# Target gap between filled and empty levels for BN (sheet): search over share of N replaced by C

The search looks for the share of N replaced by C that brings the gap between filled and empty levels of BN (sheet) to 4.6 eV within 0.2 eV, using PBEsol calculations in SIESTA. Before these calculations, each structure was relaxed with PBE. Only the settings 0, 6.25, 11.11 and 25 % are available for runs.

The search starts at 6.25 % with a result of 0.6 eV. This is too low, and one run does not show which way to go, so a second run is made at 25 %. It gives 0.2 eV. The direction was wrong. A run at 0 %, on the other side, gives 4.5 eV. The result lies within the tolerance of the target, and the search stops after three runs.